**Screening crystals that contain zinc by band gap**

Among 10 crystals that contain zinc, we look for one with a band gap of 1.74 eV ± 0.10 eV. Candidates are calculated one by one with revPBE in GPAW. Before these calculations, each structure was relaxed with PBE.

Each candidate's mean atomic mass, known in advance, is given below.

```
candidate,mean atomic mass (u)
ZnHg2Te3 (Imm2),141.6
MgZn2CdO4 (Amm2),41.4
ZnSiO3 (Ibam),28.3
ZnAl2O4 (spinel),26.2
Zn2SiGeN4 (Pc),35.9
ZnS (P6_3mc),48.7
ZnCd2TeSeS (Pmm2),88.1
ZnTeO4 (Pnma),42.8
ZnSiO3 (R32),28.3
ZnPbS2 (I4/mcm),84.2
```

For crystals that contain zinc, a higher mean atomic mass has mostly gone with a smaller band gap in earlier results, and the choice follows this.

The first candidate is ZnAl2O4. Its band gap comes out as 3.90 eV. The value exceeds the target, so the choice moves to a higher mean atomic mass. ZnPbS2 (84.2 u) gives 0.00 eV. Drawing a straight line through the last two results gives a mean atomic mass of about 58.3 u. The closest remaining crystal is ZnS, at 48.7 u, with 2.13 eV. All three runs are done, and none gives the wanted crystal. By the search rule and the results, its mean atomic mass should be between 48.7 u and 84.2 u, but no untried candidate falls there. The closest result was 2.13 eV, for ZnS.